Question: at which biaxial strain in the (100) plane does the strain normal to the plane of LuMnHg2 (P4/mmm) reach −1.15 %, within 0.30 %? We answer this with MACE-MPA-0 calculations in MACE. Runs can be done at -2, -1, +1 and +2 % and nowhere else. Any answer has to come from one of these settings.

Run 1 is at −2 % and gives 3.30 %.
The last result is too high. The relevant physics is that a crystal that is stretched in a plane usually gets thinner across it. −1 % lies on the side this suggests. Its result is 1.50 %.
A linear estimate from the last two points puts the target near +0.5 %. We run +1 %, the closest setting. It gives −1.21 %.
The result falls within the tolerance. The search is done, with three runs in total.